A target electronic permittivity of 4.45, with a tolerance of 0.01, is set for AlN (wurtzite). The required pressure is located by calculations with PBE in Quantum ESPRESSO. Only the settings 0, 3, 6, 9 and 12 GPa are available for runs.

The initial calculation is performed at 0 GPa and yields 4.56. 6 GPa was chosen next and gave 4.50. It was selected because the first run, made at an extreme setting, gave a value that was too high, which leaves only the settings on one side. A straight-line estimate through the last two points gives about 11.0 GPa. The nearest available setting is 12 GPa, and it yields 4.46. This is within the tolerance, and the search ends after three runs.